Which biaxial strain in the (001) plane gives In3Ni2Pd (Cmmm) a density of 8.54 g/cm³, within 0.02 g/cm³? We answer this with WC calculations in SIESTA. The answer has to come from a fixed set of settings, because runs are possible only at 0, +1, +2 and +3 %.

Our first setting is +3 %. It gives 8.32 g/cm³. The last value is too low, and stretching a crystal usually lowers its density. So we step to +2 %, where the calculation returns 8.43 g/cm³.

The last two runs, joined by a straight line, put the target at about +1.0 %. We take +1 % as the nearest setting and find 8.55 g/cm³. With this value inside the tolerance, the search is complete after three runs.